### The mean nearest-neighbour distance of TiMo3CN3 (P3m1) as a function of shear strain between [1-100] and [0001]

For TiMo3CN3 (P3m1), the shear strain between [1-100] and [0001] is sought at which the mean nearest-neighbour distance equals 2.130 Å to within 0.001 Å. The calculations employ PBEsol and were run in VASP. Only the settings 0, +1.12, +2.25 and +3.38 % are open to calculation in the present work.

The initial run was made at 0 % and produced 2.145 Å. The first run used the setting at one end of the range, and its value came out too high. That leaves only the settings on one side, so +1.12 % is tried next. It gives 2.137 Å. A straight line through the last two runs reaches the target at about +2.1 %. The nearest available setting is +2.25 %, which gave 2.130 Å. This value agrees with the target of 2.130 Å within the tolerance, and the search ends here.